This search looks for the biaxial strain in the (010) plane that gives ZnCdW2O8 (P2) a density of 7.82 g/cm³, within 0.02 g/cm³. All runs use PBEsol in VASP. Calculations can be done for -3, -1.5, 0, +1.5 and +3 % and for no other settings.

Starting point: 0 %. Result: 7.91 g/cm³. The value so far is too high. It is known that stretching a crystal usually lowers its density. So the next setting is +1.5 %. It gives 7.81 g/cm³. This is close enough. The search is complete after two runs.